Adjustment of share of Pb replaced by Sn to reach the required formation energy of LaPb3 (Cu3Au type)

The task was to find the share of Pb replaced by Sn at which the formation energy of LaPb3 (Cu3Au type) reached -0.4393 eV/atom, within 0.0060 eV/atom. This was determined with rev-vdW-DF2 calculations in CP2K. Runs were possible only at 0, 33.3, 66.7 and 100 %.

The starting point was 100 %. The result was -0.5485 eV/atom. The initial setting was at one end of the range, and the result was too low. All remaining candidates lay on one side of it. The next run used 66.7 % and gave -0.5087 eV/atom. A straight line through the last two runs reached the target at about 9 %. The nearest available setting was 0 %, which gave -0.4368 eV/atom. The tolerance was met, and the search ended here.

All runs from the steps above were collected in the table below, earliest first.

| share replaced (%) | formation energy (eV/atom) |
|---|---|
| 100 | -0.5485 |
| 66.7 | -0.5087 |
| 0 | -0.4368 |